The goal is a volume per atom of 28.566 Å³, within 0.200 Å³, for Sn5Te2SeS2 (I4mm), and the setting we vary is the pressure. All runs use PBE in VASP. Because runs can only be done at 0, 1.5, 3, 4.5 and 6 GPa, the question has to be settled at one of these settings.

At 0 GPa, the first calculation yields 29.729 Å³.
Our current value is too high. Physics points the way here: pressure lowers the volume per atom. Following that, we moved to 3 GPa and obtained 27.654 Å³.
Drawing a straight line through the last two results puts the target near 1.7 GPa, so we run at 1.5 GPa, the closest setting available, and get 28.598 Å³.
This meets the tolerance, and the search is finished.